Our task is to find the pressure for which the basal-plane lattice thermal conductivity at 300 K of MoSe2 (P6_3/mmc) comes to 51.4 W/(m K), allowing a deviation of 0.2 W/(m K). The calculations are done with r2SCAN+D3(BJ) in VASP 6.6.1. The available settings are 0, 1, 2 and 3 GPa. Any answer therefore has to be one of these values.

At 0 GPa, the starting point, the calculation yields 52.5 W/(m K). With the starting setting at one extreme and its result too high, the remaining options all lay in one direction. Following that direction, 1 GPa was run next and gave 51.7 W/(m K). We moved in the right direction but stopped short of the target. Going on to 2 GPa gives 50.8 W/(m K). No available setting gives a result within the tolerance. The neighbouring settings 1 GPa and 2 GPa bracket the target of 51.4 W/(m K), yet both miss it. Of the two, 1 GPa comes closest, at 51.7 W/(m K). Interpolating linearly between them, we would expect the target near 1.3 GPa.